Finding a wanted minimum direct gap among crystals that contain silicon

We search 14 crystals that contain silicon for a minimum direct gap of 3.1 eV, within 0.1 eV. Each candidate is calculated in turn with PBEsol in FLEUR.

The table below gives the known mean atomic mass for each candidate.

| candidate | mean atomic mass (u) |
|---|---|
| ZrSiO4 (P-4m2) | 31 |
| ZrSiC2 (P6_3mc) | 36 |
| Ca2Si (antifluorite) | 36 |
| SiGe3 (P-4m2) | 61 |
| GeSiC2 (P-4m2) | 31 |
| Sr2Si (Pnma) | 68 |
| Ca2Si (Pnma) | 36 |
| Si5PbC6 (P31m) | 35 |
| SiGeO4 (Cmmm) | 27 |
| MgSiN2 (P3m1) | 20 |
| SiCO4 (F-43m) | 17 |
| Si3SnC4 (P3m1) | 31 |
| SiSn3O8 (Cmmm) | 43 |
| Mg4SiSnO8 (F-43m) | 27 |

Earlier results for crystals that contain silicon show that those with a higher mean atomic mass mostly have a smaller minimum direct gap. This guides the choice.

The first candidate is Si3SnC4. Its minimum direct gap comes out at 2.5 eV.

The result falls short of the target. We move to SiGeO4, with a lower mean atomic mass of 27 u, and get 3.0 eV.

This meets the target of 3.1 eV. The search ends here.